### Searching films with (001) faces for a wanted electron affinity

Suppose we need an electron affinity of 1.308 eV, within 0.100 eV, and have 13 films with (001) faces to choose from. Using PBEsol in GPAW 26.7.0, we calculate the electron affinity of one candidate after another. Earlier calculations give the band gap of each candidate:

```
candidate     crystal structure                     film  band gap (eV)
ZrS2(001)                P2_1/c                    9.3 Å           1.02
BaSeS3(001)              P2_1/m                   13.6 Å           0.98
MgSiO3(001)                C2/m                   16.5 Å           2.84
SiGeO4(001)             P-42_1m                    5.6 Å           2.82
ZrSO(001)                 P2_13                    8.5 Å           1.97
SrS(001)              rock salt                    9.0 Å           2.44
ZrO2(001)              P4_2/mnm                    4.8 Å           2.50
SrCuO2(001)                Cmcm                    3.9 Å           0.43
KAuCl2(001)                   –  12 Å, Au at the surface           0.70
BaS2(001)                  Cmcm                    6.0 Å           1.16
ScTaO4(001)                P2_1                   10.3 Å           3.29
Sr2TiO4(001)             I4/mmm                   18.8 Å           2.01
TaFeO4(001)              P2_1/c                    5.1 Å           0.23
```

For films with (001) faces, earlier results suggest that the electron affinity is mostly smaller when the band gap is larger. We let this guide the search.

1. First comes SiGeO4(001): 5.242 eV.
2. Since the value is too high, the next candidate has a larger band gap: ScTaO4(001) with 3.29 eV, giving 1.259 eV.

So this is the crystal we wanted, found after two runs.